Runs with PBE in VASP search for the biaxial strain in the (0001) plane that brings the density of states near the Fermi level of Si2GeC (P3m1) to 0.272 states/eV per atom, within 0.006 states/eV per atom. At -3, -1.5, 0, +1.5 and +3 % a run is possible, and at no other setting.

Starting at 0 % yields 0.179 states/eV per atom. Too low so far. With a single point the direction is unknown, so -3 % is tried next, giving 0.272 states/eV per atom. This lies within the tolerance. Done in two runs.